**The density of SiO2 (I4_1/amd) as a function of biaxial strain in the (100) plane**

The question for SiO2 (I4_1/amd) is at which biaxial strain in the (100) plane its density reaches 3.605 g/cm³, within 0.010 g/cm³. We answer it with PBEsol calculations in VASP. The calculations can only be run at the following settings: 0, +1.5, +3 and +4.5 %.

The search begins at 0 %, where the value is 3.844 g/cm³. Our current result is too high. We know from physics that stretching a crystal usually lowers its density. This points to +1.5 % as the next setting, and the calculation gives 3.761 g/cm³.

From a straight line through the two latest points, the target should lie near +4.3 %. The closest setting available, +4.5 %, yields 3.606 g/cm³. This is within the tolerance of the target, so the search ends here.